Task: find the strain along [001] under uniaxial stress that brings the uniaxial stress of La2AlRuO6 (I4/m) to -4.15 GPa (tolerance 0.60 GPa). Method: MACE-MPA-0, program: MACE. Admissible settings: -2.4, -1.2, +1.2 and +2.4 %. No intermediate values can be computed.

A first calculation at +2.4 % returns 4.57 GPa. The value so far is too high. Since more stretching needs more tensile stress, the next run uses -1.2 %. It gives -2.72 GPa. A straight line through the last two runs reaches the target at about -1.9 %. The nearest available setting is -2.4 %, which gives -5.80 GPa. The search ends without a match. The neighbouring settings -2.4 % and -1.2 % give results on either side of -4.15 GPa, and both lie outside the tolerance. The nearer of the two is -1.2 % (-2.72 GPa). Linear interpolation places the target at about -1.8 %.

The table below collects every run described so far, in the sequence in which they were performed.

```
strain (%)  uniaxial stress (GPa)
2.4                          4.57
-1.2                        -2.72
-2.4                        -5.80
```